### SrMg2As2 (P-3m1): setting the mean nearest-neighbour distance by changing the biaxial strain in the (0001) plane

This search looks for the biaxial strain in the (0001) plane at which the mean nearest-neighbour distance of SrMg2As2 (P-3m1) comes to 2.7393 Å, within 0.0030 Å. Each run uses PBE in Quantum ESPRESSO. Only the values -3, -2, -1 and 0 % can be sampled in the calculations.

A first run at -1 % yields 2.7797 Å. The value so far is too high. We know that stretching a crystal usually moves its atoms apart. The next run therefore used -2 %. It gave 2.7600 Å.

From a straight line through the last two points, the target lies at about -3.1 %. The run at -3 % gives 2.7409 Å. This value is close enough to the target. The search is complete after three runs.